**Biaxial strain in the (001) plane required for a target in-plane stress of ZrTi7N4 (Cm)**

Calculations with PW91 in SIESTA determine the biaxial strain in the (001) plane at which the in-plane stress of ZrTi7N4 (Cm) comes to −3.3 GPa, within 0.6 GPa. Calculations are available only at -2, -1, +1 and +2 %.

The search begins at +2 %, giving 6.3 GPa. The value so far is too high. Since more stretching needs more tensile stress, the next setting is +1 %, which gives 3.2 GPa.

By a straight line through the last two results, the target lies at about −1.1 %. Run at the nearest setting, −1 %: −3.1 GPa. The target −3.3 GPa is met within the tolerance, which ends the search after three runs.